We searched 16 crystals of three elements for one with a minimum direct gap of 4.932 eV (within 0.200 eV). Candidates were calculated one after another with r2SCAN in GPAW. Structure relaxation had been done in advance, with PBEsol.

Each candidate's mean atomic mass was available before the search:

| candidate | structure | mean atomic mass (u) |
|---|---|---|
| AlNO4 | P3_121 | 17.50 |
| FeSbO3 | R3c | 45.12 |
| ZrTiO4 | P-4m2 | 33.85 |
| Ge2SiN4 | I-42d | 32.77 |
| In2CdO4 | spinel | 58.01 |
| Sr2ZnN2 | I4/mmm | 53.73 |
| K4HF3 | P4/mmm | 26.80 |
| LaAlS3 | I-4m2 | 52.41 |
| Ga3SbAs2 | Imm2 | 80.13 |
| ZnCd2Se3 | I-4m2 | 87.85 |
| GaInP2 | I-42d | 61.62 |
| AlGa5N6 | P31m | 38.30 |
| La2MoO6 | P-31m | 52.20 |
| HfTiO4 | P2_1/m | 48.39 |
| Ga2In3N5 | C2/m | 55.39 |
| ScGaN2 | P-3m1 | 35.67 |

Earlier results had shown that, for crystals of three elements, the mean atomic mass and minimum direct gap mostly move in opposite directions, a higher mean atomic mass going with a smaller minimum direct gap. This informed the choice.

1. The search began with Sr2ZnN2. Its minimum direct gap was 1.160 eV.
2. This was too low, so a crystal with a lower mean atomic mass came next: AlNO4, whose mean atomic mass is 17.50 u. It gave 6.525 eV.
3. Joining the last two results by a straight line gave a mean atomic mass of about 28.26 u. We took K4HF3, the nearest remaining candidate at 26.80 u, and got 4.814 eV.

It was within the tolerance, so this crystal was the one sought and the search stopped.